For Al8In2Sb5P5 (Cm), the question is which share of Sb replaced by As gives a lattice parameter b of 4.156 Å within 0.008 Å. It is answered with r2SCAN calculations, run in VASP. The choice is limited to 0, 20, 60, 80 and 100 %, since these are the only settings at which runs can be made.

The result of the first run, at 80 %, is 4.031 Å. The value is below the target, and a single run does not show which way to go. A second run at 60 % gives 4.059 Å.

That step was in the right direction but too small, and the next run is at 20 %. It yields 4.132 Å. Drawing a straight line through the two latest points puts the target at roughly 7 %. At 0 %, the nearest available setting, the result is 4.161 Å. The target, 4.156 Å, is reached within the tolerance, so the search ends.